## Target electron affinity: a search among films with (11-20) faces

Goal: find among 14 films with (11-20) faces one with an electron affinity of 4.102 eV within 0.100 eV. Candidates are calculated one after another using LAK in VASP 6.6.1. Before these calculations, the geometries were relaxed with r2SCAN. The following table gives the band gap of each candidate. All values come from earlier calculations.

| candidate | crystal structure | film | band gap (eV) |
|---|---|---|---|
| GeSnTeSe(11-20) | R3m | 6.3 Å | 0.76 |
| Zn2BeS3(11-20) | P3m1 | 3.7 Å | 4.03 |
| GaInAs2(11-20) | P3m1 | 8.3 Å | 1.70 |
| KBiS2(11-20) | R-3m | 12.3 Å | 2.39 |
| GaIn4As5(11-20) | R3m | 6.4 Å | 0.83 |
| CaCN2(11-20) | R-3m | 7.4 Å | 3.20 |
| RbAsF6(11-20) | R-3 | 7.6 Å | 6.80 |
| GaInP2(11-20) | P3m1 | 10.0 Å | 1.96 |
| LaYO3(11-20) | P-3m1 | 7.5 Å | 3.14 |
| Al2PN(11-20) | P3m1 | 6.9 Å | 2.20 |
| RbYS2(11-20) | R-3m | 8.2 Å | 2.96 |
| KClO3(11-20) | R3m | 11.4 Å | 5.95 |
| PbS(11-20) | P6_3mc | 8.2 Å | 1.62 |
| Al5As3P2(11-20) | R3m | 7.9 Å | 1.85 |

Guide for this search: among films with (11-20) faces, those with a larger band gap mostly have a smaller electron affinity. This comes from earlier results. The first candidate is Zn2BeS3(11-20). Its electron affinity comes out as 2.692 eV. That is too low. Next comes a crystal with a smaller band gap: Al5As3P2(11-20), at 1.85 eV. It gives 4.017 eV. This is the crystal the search was for. The search ends.